We look among 11 crystals of four elements for one with a mean nearest-neighbour distance of 2.88 Å, within 0.03 Å. The mean nearest-neighbour distance is calculated with PBEsol in Quantum ESPRESSO 7.5, one candidate after another.

As a guide, the following table lists the known mean atomic mass of each candidate.

```
candidate   structure  mean atomic mass (u)
Co2NiRuSi8     P4/mmm                  41.9
Na2SnAs2S6        P-3                  46.1
MgHgTeSe       P4/mmm                 107.9
Mn6AlAuC2      P4/mmm                  57.8
VWMoSi6          Fmm2                  55.5
BaSrIN            R3m                  91.5
AlInSbN          P3m1                  69.4
Sr2HfTaO6        I4/m                  63.1
NaCNO             R3m                  16.3
NiCuPdSn        F-43m                  86.8
Ti2Mo2CN         Imm2                  52.3
```

Earlier results for crystals of four elements show that those with a higher mean atomic mass mostly have a larger mean nearest-neighbour distance. We use this to guide the choice among the candidates.

The first candidate is AlInSbN. Its mean nearest-neighbour distance is 2.16 Å. Too low. Following the rule of thumb, we move to a higher mean atomic mass and calculate MgHgTeSe (107.9 u), which gives 2.88 Å. With this value inside the tolerance, the search is complete after two runs, and this crystal is the one sought.